### Matching a set density within crystals of space group Cmmm that contain tungsten

Which of these 15 crystals of space group Cmmm that contain tungsten has a density of 16.7 g/cm³, within 0.4 g/cm³? We find out by calculating one candidate after another with PBEsol in SIESTA.

Known beforehand, the mean atomic mass of the candidates:

```json
[
  {"candidate": "V3WO8", "mean atomic mass (u)": 39},
  {"candidate": "Ta3WO8", "mean atomic mass (u)": 71},
  {"candidate": "AlWSe2S2", "mean atomic mass (u)": 72},
  {"candidate": "LuWO4", "mean atomic mass (u)": 70},
  {"candidate": "W2S3O3", "mean atomic mass (u)": 64},
  {"candidate": "W2MoO9", "mean atomic mass (u)": 51},
  {"candidate": "ScWO4", "mean atomic mass (u)": 49},
  {"candidate": "W2MoSe9", "mean atomic mass (u)": 98},
  {"candidate": "NbW", "mean atomic mass (u)": 138},
  {"candidate": "W2Se3O3", "mean atomic mass (u)": 82},
  {"candidate": "AlWS4", "mean atomic mass (u)": 57},
  {"candidate": "WMo", "mean atomic mass (u)": 140},
  {"candidate": "VW", "mean atomic mass (u)": 117},
  {"candidate": "ZrV2W3", "mean atomic mass (u)": 124},
  {"candidate": "HfW", "mean atomic mass (u)": 181}
]
```

Earlier results for crystals of space group Cmmm that contain tungsten show that those with a higher mean atomic mass mostly have a higher density. That guides the choice here.

1. First candidate: NbW. Its density comes out at 13.9 g/cm³.
2. The result is below the target, so we move to a higher mean atomic mass. HfW has 181 u and gives 16.9 g/cm³.

This is the crystal that was sought, with a value matching 16.7 g/cm³.